Finding the strain along [100] under uniaxial stress that gives SiPb2 (Imm2) a chosen volume per atom

For SiPb2 (Imm2), the volume per atom is to reach 34.811 Å³, within 0.010 Å³. The strain along [100] under uniaxial stress needed for this is found with PBE calculations in VASP. Values can be obtained at -1.5, -0.75, 0, +0.75 and +1.5 %, but not in between.

Starting at 0 %, the value is 34.937 Å³. So far the value is too high. It is known that stretching a crystal usually gives it more volume. The search therefore moves to -1.5 %, which gives 34.815 Å³. This lies close enough to the target of 34.811 Å³. The search stops after two runs.